# Selecting from crystals that contain hafnium by elastic constant C13

Among 10 crystals that contain hafnium, which one has an elastic constant C13 of 114 GPa, within 2 GPa? To answer this, we calculate the elastic constant C13 with r2SCAN in the unnamed plane-wave code, one candidate after another. The table below gives the mean nearest-neighbour distance of each candidate, taken from earlier calculations.

```
candidate  structure  mean nearest-neighbour distance (Å)
HfVWC2           R3m                               2.1303
HfN        rock salt                               2.2627
HfNb2VN4       P-6m2                               2.1701
HfNb2WN4       P-6m2                               2.1837
Hf2NbC2N        P3m1                               2.2514
ZrHfC2        P4/mmm                               2.3380
ZrHfSi2O8      I-4m2                               1.7071
Hf3MoN4        P-6m2                               2.2251
HfGeO4        I4_1md                               1.9085
Hf2Nb2C3      I4/mmm                               2.2154
```

Among crystals that contain hafnium, a larger mean nearest-neighbour distance mostly goes with a lower elastic constant C13. We use this to guide the search.

A first calculation, for Hf3MoN4, gives an elastic constant C13 of 169 GPa. The result lies above the target. We therefore turn to a crystal with a larger mean nearest-neighbour distance: ZrHfC2, at 2.3380 Å. Its value is 109 GPa. On a linear estimate, the target corresponds to a mean nearest-neighbour distance of about 2.3286 Å. The nearest remaining candidate is HfN, with a mean nearest-neighbour distance of 2.2627 Å. It yields 114 GPa. The result matches the target of 114 GPa. This crystal is the one sought.